We want the biaxial strain in the (010) plane at which Fe2NiPt (Cmmm) has a density of 12.75 g/cm³. A deviation of up to 0.02 g/cm³ is acceptable. The calculations use PBEsol in GPAW. Only the settings -3, -2, -1 and 0 % are open to us.

First run: at 0 %, the result is 12.33 g/cm³. At this point the value is too low. A known fact helps here: stretching a crystal usually lowers its density. It points the search toward -1 %. The value for -1 % is 12.46 g/cm³. Draw a straight line through the last two results. It meets the target near -3.2 %. We run the nearest setting, -3 %, and get 12.74 g/cm³. This falls within the tolerance. No further runs are needed.